Calculations with PET-OMat-S in UPET are used to find which of 13 crystals of space group P4/mmm reaches a Debye temperature of 251.9 K, within 10.0 K. We go through the candidates one by one.

Before we begin, it helps to see what is known. Earlier calculations give the following mean nearest-neighbour distances for the candidates.

```
candidate    mean nearest-neighbour distance (Å)
Ta2NbRu3                                    2.71
SrFe2PbO6                                   2.12
HfRuN2                                      2.20
TiTaAl2Co4                                  2.51
La2AlGaO6                                   2.07
V2AlFe3                                     2.45
TaNbW2                                      2.81
LaAl2BiO6                                   2.05
Al8Co3Ni4Rh                                 2.49
TaNbRu2                                     2.72
Li2AgN                                      1.99
Mg4SiGe                                     2.76
Mg2CoAg                                     2.70
```

In earlier results for crystals of space group P4/mmm, crystals with a larger mean nearest-neighbour distance mostly show a lower Debye temperature. The choice of candidate follows this trend.

We start the search with Mg4SiGe and obtain 487.3 K.

Too high. To bring the value down, we move to a larger mean nearest-neighbour distance. The next candidate is TaNbW2 with 2.81 Å, and it gives 257.6 K.

That is close enough to 251.9 K, and the search ends with this crystal.